## Finding the share of N replaced by As that gives GaN (wurtzite) a chosen volume per atom

To find the share of N replaced by As for which the volume per atom of GaN (wurtzite) is 13.96 Å³ (within 0.60 Å³), I ran a series of r2SCAN+rVV10 calculations in the unnamed plane-wave code. Only 0, 33.3, 50, 83.3 and 100 % can be used as settings.

A first run at 100 % results in 22.50 Å³. First run: an extreme setting, and the value is too high. There is nothing further out in that direction, so the search moves the other way. 50 % gives 16.06 Å³. Drawing a straight line through the two most recent results puts the target at roughly 34 %. The nearest setting I can use is 33.3 %. It gives 14.26 Å³. The value is within the tolerance, so the search was complete after three runs.